Which of 14 crystals that contain arsenic has a mean nearest-neighbour distance of 2.004 Å, within 0.020 Å? We calculate the mean nearest-neighbour distance with r2SCAN-L in VASP, one candidate at a time.

For every candidate, the mean atomic mass is known in advance. Here are the values:

```
candidate	mean atomic mass (u)
ZnSnAsP (R3m)	72.50
B2SbAs (Cm)	54.58
In2CuAsSe2 (I-4m2)	87.67
MgGeAs2 (I-42d)	61.69
Ga2CdSnAs4 (I-42m)	83.78
Al2BAs3 (P3m1)	48.26
BaAsH (R3m)	71.09
Cu3AsSe3S (R3m)	66.82
Al3AsN2 (I-4m2)	30.65
MgSnAsP (R3m)	62.23
Al2GaAs3 (P3m1)	58.08
ZnGeAs2 (I-42d)	71.96
Cu3AsS4 (P-43m)	49.23
B5As4N (R3m)	36.77
```

Earlier results tell us something useful here: among crystals that contain arsenic, the mean nearest-neighbour distance is mostly larger when the mean atomic mass is higher. The choice of candidates follows this trend. The first candidate is MgGeAs2, and its mean nearest-neighbour distance comes out as 2.488 Å. Too high. Next is Al3AsN2, whose mean atomic mass is lower, at 30.65 u. Its result is 2.018 Å. The result is within the tolerance, and this crystal is the one the search was after.